The question is what biaxial strain in the (001) plane brings the effective hole mass of RbKIBr (P4/mmm) to 1.413 mₑ, give or take 0.006 mₑ. It is settled by PBE calculations in VASP. The choice is restricted to 0, +1.2, +2.4 and +3.6 %.

Starting at +1.2 %, the value comes out at 1.336 mₑ.

This falls short, but a single run gives no direction. A second run, at +3.6 %, gives 1.415 mₑ.

This lies close enough to the target of 1.413 mₑ, and the search stops after two runs.

Between the runs, an interpolation puts exactly 1.413 mₑ at about +3.54 %.